The aim is to find the thickness of a film with (11-20) faces at which AlBP2 (P3m1) has a mean nearest-neighbour distance of 1.967 Å, within 0.005 Å. Each run is a PET-OMAD-S calculation in UPET 0.3.1. Runs are possible at 3.5, 7, 10.5 and 13.9 Å only.

A first calculation at 10.5 Å yields 2.052 Å. This is above the target. One run does not show which way to go, so a second run is made at 13.9 Å. It gives 2.060 Å. The direction was wrong. Going to the other side, at 3.5 Å, gives 1.967 Å. That meets the target of 1.967 Å. Search complete.

The following table gives all runs in the order in which they were carried out.

| thickness (Å) | mean nearest-neighbour distance (Å) |
|---|---|
| 10.5 | 2.052 |
| 13.9 | 2.060 |
| 3.5 | 1.967 |